The aim was to find which of 8 crystals of four elements had a minimum direct gap of 2.775 eV, within 0.090 eV. The minimum direct gap was calculated for one candidate at a time with r2SCAN+rVV10 in VASP. Before these calculations, the structures were relaxed with r2SCAN+D3(BJ).

The mean atomic mass of each candidate was already known and is listed below.

| candidate | structure | mean atomic mass (u) |
|---|---|---|
| BiSb3Te5Se | R3m | 129 |
| LiBiSCl2 | Cmcm | 64 |
| HfPt3Se5S3 | Pm | 105 |
| K2CdBr2F2 | P4/mmm | 55 |
| GaB3As2N2 | Imm2 | 35 |
| Bi2As4Te8Se | Cm | 121 |
| Pt2Sn2SeS7 | Cm | 78 |
| BiAsTeSe2 | R3m | 114 |

Earlier results for crystals of four elements showed that those with a higher mean atomic mass mostly had a smaller minimum direct gap. This trend guided the choice of candidates.

First, HfPt3Se5S3 was calculated. Its minimum direct gap came out as 0.857 eV.

Since the value fell short of the target, K2CdBr2F2 was chosen for its lower mean atomic mass of 55 u. Its result was 4.017 eV.

From the last two points, a straight line gave about 75 u for the mean atomic mass at the target. Pt2Sn2SeS7, with 78 u, was nearest among those left and gave 1.590 eV.

A linear estimate from the last two results placed the target near a mean atomic mass of 67 u. The closest candidate left was LiBiSCl2, at 64 u, which gave 2.797 eV.

It matched 2.775 eV within the tolerance, which identified it as the crystal looked for. The search took four runs.